**A crystal with the wanted band gap among crystals of space group Amm2**

We looked for a crystal with a band gap of 1.20 eV, give or take 0.08 eV, among 13 crystals of space group Amm2. Candidates were calculated one by one with WC in GPAW. Earlier calculations give the mean nearest-neighbour distance of each candidate, listed below.

```
candidate    mean nearest-neighbour distance (Å)
Al4SbP3                                   2.4067
Mg2Zn2SeS3                                2.3781
Mg2ZnCdSeS3                               2.4273
Si7Pb                                     2.3851
In4AsP3                                   2.5522
Al4AsP3                                   2.3801
Ga2In2AsP3                                2.4413
Ba3SnO4                                   2.4297
WMoSi3Ge                                  2.6085
VMoSi3Ge                                  2.5938
AlGaIn2AsP3                               2.4356
KNbO3                                     2.0597
Ba3PbO4                                   2.5156
```

In earlier results for crystals of space group Amm2, the ones with a larger mean nearest-neighbour distance have mostly had a smaller band gap. We use this to pick the next candidate.

1. We start with In4AsP3, which gives 0.26 eV.
2. That is too low, so next comes a crystal with a smaller mean nearest-neighbour distance: Si7Pb, at 2.3851 Å. It gives 0.00 eV.
3. Against the rule of thumb, Si7Pb moved the result away from the target. The mean nearest-neighbour distance clearly isn't the whole story, so the search goes on. Since that is too low, we pick KNbO3, whose mean nearest-neighbour distance is smaller at 2.0597 Å. Its result is 2.08 eV.
4. The result is above the target, so the next candidate should have a larger mean nearest-neighbour distance. Mg2Zn2SeS3, with 2.3781 Å, comes out at 2.09 eV.
5. With Mg2Zn2SeS3, the result moved away from the target instead of toward it. The mean nearest-neighbour distance isn't all that counts, so we go on with the search. Since that is too high, we pick Al4AsP3, whose mean nearest-neighbour distance is larger at 2.3801 Å. Its result is 1.20 eV.

So this is the crystal we were looking for.